The aim is to find, among 10 crystals that contain phosphorus, a crystal whose effective hole mass is 0.32 mₑ within 0.03 mₑ. We calculate one candidate after another, using RPBE in GPAW 26.7.0. All structures used here had first been relaxed with PBEsol.

The following table summarises what earlier calculations tell us about the band gap of each candidate.

| candidate | structure | band gap (eV) |
|---|---|---|
| ZnGeP2 | I-42d | 1.3 |
| AlGaInP3 | P3m1 | 1.3 |
| Si2As3PO14 | P1 | 2.7 |
| LaPS4 | I-4 | 1.6 |
| YPS4 | I-4 | 1.6 |
| Ga2InAsP2 | P3m1 | 0.9 |
| Al2GaIn3As3P3 | Cm | 0.7 |
| AlGa2P2N | Imm2 | 0.5 |
| AlGa3In4P8 | P3m1 | 1.0 |
| Al5Ga2InAs6P2 | Pm | 1.4 |

For crystals that contain phosphorus, earlier results suggest that the effective hole mass is mostly larger where the band gap is larger. We let this guide the search. For the first candidate, Ga2InAsP2, the calculation gives 0.15 mₑ. Since this falls short, the next candidate should have a larger band gap. We take AlGa3In4P8, with 1.0 eV, and get 0.28 mₑ. The result is below the target, so we pick a crystal with a larger band gap. ZnGeP2, at 1.3 eV, gives 0.20 mₑ. With ZnGeP2, the result went away from the target, contrary to the rule of thumb. Clearly the band gap is not the whole story, but we continue. To bring the result up, we choose Al5Ga2InAs6P2, whose band gap is larger at 1.4 eV. The calculation gives 0.33 mₑ. The value agrees with the target within the tolerance, and the search is complete after four runs.